**Looking for a target shear modulus among crystals that contain zirconium**

Here's the question. We have 15 crystals that contain zirconium. Which one has a shear modulus of 56 GPa, within 3 GPa? We calculate the shear modulus with SevenNet-0 in SevenNet 0.13.0, one candidate at a time. Here is what earlier calculations give for the volume per atom of each candidate.

\begin{tabular}{lrr}
\hline
candidate & structure & volume per atom (Å³) \\
\hline
ZrHfGe2O8 & Cm & 13.3 \\
ZrHfW2C4 & C2/m & 11.5 \\
Zr3Tl & Pm-3n & 23.0 \\
ZrW3C2 & P6\_3/mmc & 13.9 \\
K2ZrZnSe4 & F-43m & 43.7 \\
ZrHfSnO6 & P3m1 & 11.3 \\
BaSrZrTiO6 & Pmmm & 13.9 \\
ZrGe2SnO8 & Cmmm & 11.3 \\
BaZrN2 & R-3m & 16.3 \\
ZrNbSi4 & C2/m & 16.0 \\
ZrHf3Mn8 & P3m1 & 14.2 \\
ZrO2 & P4\_2/mnm & 13.3 \\
ZrMnO3 & R3c & 12.7 \\
BaZrAl2O6 & P4/mmm & 10.9 \\
Zr5Hf2N7 & R-3m & 12.1 \\
\hline
\end{tabular}

We look at earlier results for crystals that contain zirconium. Those with a larger volume per atom mostly show a lower shear modulus. So we choose with that in mind.

For ZrW3C2, the shear modulus is 42 GPa. That's our starting point. Too low. So next we want a smaller volume per atom. That's BaZrAl2O6, at 10.9 Å³. It gives 95 GPa. Too high. So next we want a larger volume per atom. That's ZrHfGe2O8, at 13.3 Å³. It gives 40 GPa. A linear estimate from the last two results says: volume per atom near 12.6 Å³. The nearest candidate left is ZrMnO3, with 12.7 Å³. Result: 57 GPa. That matches 56 GPa. This is the one. It took four runs.